This search looks for a mean nearest-neighbour distance of 2.9552 Å, within 0.0200 Å, among 10 crystals that contain zirconium. Each candidate is calculated in turn with LAK in VASP. For guidance, the known mean atomic mass of each candidate appears below.

<table>
<tr><th>candidate</th><th>mean atomic mass (u)</th></tr>
<tr><td>ZrN (WC type)</td><td>52.62</td></tr>
<tr><td>ZrSnPb2O6 (P4/mmm)</td><td>72.03</td></tr>
<tr><td>SrZrO3 (cubic perovskite)</td><td>45.37</td></tr>
<tr><td>ZrCdO3 (cubic perovskite)</td><td>50.33</td></tr>
<tr><td>LaZrNO2 (Pmma)</td><td>55.23</td></tr>
<tr><td>Zr2NbO6 (Immm)</td><td>41.26</td></tr>
<tr><td>LiZr2InNi (Cmmm)</td><td>72.58</td></tr>
<tr><td>Zr3Sn (Pm-3n)</td><td>98.10</td></tr>
<tr><td>ZrCo6SiGe5 (P6mm)</td><td>64.31</td></tr>
<tr><td>Zr2Nb2CN3 (R-3m)</td><td>52.79</td></tr>
</table>

Among crystals that contain zirconium, those with a higher mean atomic mass mostly have a larger mean nearest-neighbour distance, according to earlier results. The search uses this trend.

We start with ZrCdO3, which gives 2.2387 Å.

The result is too low. We therefore pick a crystal with a higher mean atomic mass: Zr3Sn, at 98.10 u. It gives 2.9480 Å.

It matches 2.9552 Å within the tolerance. The search ends after two runs.